**Reaching a target band gap in InP (zinc blende) by adjusting the biaxial strain in the (001) plane**

The target is a band gap of 0.758 eV for InP (zinc blende), with a tolerance of 0.009 eV. Runs with SCAN in VASP 6.6.1 are made at different values of the biaxial strain in the (001) plane until it is met. Before these calculations, all structures had been relaxed with PBE. No settings other than -2, -1, 0, +1 and +2 % can be run.

Starting at -1 %, the calculation returns 0.776 eV. The value so far exceeds the target. To find the direction, a second run is made at -2 %, which gives 0.792 eV. The last two runs define a straight line that meets the target at roughly +0.1 %. The setting 0 % lies closest to this. It gives 0.754 eV. This lies within the tolerance of the target, and the search ends.